# Identifying crystals of space group I-4m2 with a target basal-plane lattice thermal conductivity at 300 K

Using UPET 0.3.1 at the PET-OMat-S level, we calculate the basal-plane lattice thermal conductivity at 300 K of 10 crystals of space group I-4m2 one at a time until a value of 12.82 W/(m K), within 1.00 W/(m K), is found. Earlier calculations provide the Debye temperature for every candidate, as summarised in the following table.

```
candidate,elastic Debye temperature (K)
MgCd2Te3,163
GaIn2As3,251
GaIn2Sb3,194
ZnCd2Te2Se,179
GaIn2Bi3,147
Zn3TeS2,279
Al2In3P5,358
GaIn2P3,323
Ga3In5Sb8,196
Al2InP2N,433
```

The choice of candidates is guided by the observation, from earlier results for crystals of space group I-4m2, that a higher Debye temperature tends to coincide with a higher basal-plane lattice thermal conductivity at 300 K.

The initial calculation, for ZnCd2Te2Se, returns a basal-plane lattice thermal conductivity at 300 K of 5.86 W/(m K). The result is below the target, so GaIn2As3, with a higher Debye temperature of 251 K, is calculated next and gives 14.42 W/(m K). Since the result lies above the target, the next candidate should have a lower Debye temperature. The choice is Ga3In5Sb8 (196 K), giving 7.51 W/(m K). The search concludes without identifying a suitable crystal. The data gathered so far, together with the search criterion, place the required Debye temperature in the range 196 K to 251 K, yet no candidate still awaiting calculation lies in this range. The nearest value, 14.42 W/(m K), belongs to GaIn2As3.